We're searching for the pressure that gives WMo3Te8 (Pm) a lattice parameter b of 3.379 Å, plus or minus 0.004 Å, by running PBE+D3(BJ) in GPAW 26.7.0 at several settings. We can only run the calculation at a fixed set of settings, namely 0, 2, 4 and 8 GPa.

Starting at 0 GPa, the result is 3.468 Å. The current value is too high. It is known that pressure usually shortens the lattice parameters. Following that, the next setting is 4 GPa, with a result of 3.421 Å. A straight line through the last two results hits the target at roughly 7.6 GPa. The nearest setting to that is 8 GPa, which gives 3.380 Å. That meets the target of 3.379 Å within the tolerance. The search took three runs in total.